We want to know at what biaxial strain in the (001) plane the volume per atom of Pd3PtRu2Si3 (Amm2) comes to 14.489 Å³, give or take 0.010 Å³. To find out, we run PBE in CP2K 2026.2. Runs can only be done at the following settings: -1, 0, +1 and +2 %.

Our starting point is +1 %, with a result of 14.585 Å³.
A value that is too high has to be corrected, and because stretching a crystal usually gives it more volume, the correction means going to -1 %. That run gives 14.413 Å³.
A linear estimate from the last two runs points to about -0.1 %. We take 0 %, the closest available setting, and get 14.494 Å³.
This is within the tolerance of the target, so the search stops here.